Target: a density of 4.854 g/cm³ for ZnGa2Se4 (I-4), within 0.010 g/cm³. Setting varied: biaxial strain in the (001) plane. Method: PBE in VASP. For this question, the choice is limited to 0, +1, +2 and +3 %, since those are the only settings at which runs are possible.

At 0 %, the result is 4.929 g/cm³.

At this point the result is too high. It is known that stretching a crystal usually lowers its density. Following that, the next run uses +1 %, and the value there is 4.878 g/cm³.

Since the last step moved toward the target without reaching it, we go further, to +2 %, and obtain 4.829 g/cm³.

Between the neighbouring settings +1 % and +2 % the result passes through the target of 4.854 g/cm³, but neither setting lands inside the tolerance. The best available is +1 %, giving 4.878 g/cm³. A straight-line estimate places the crossing near +1.5 %.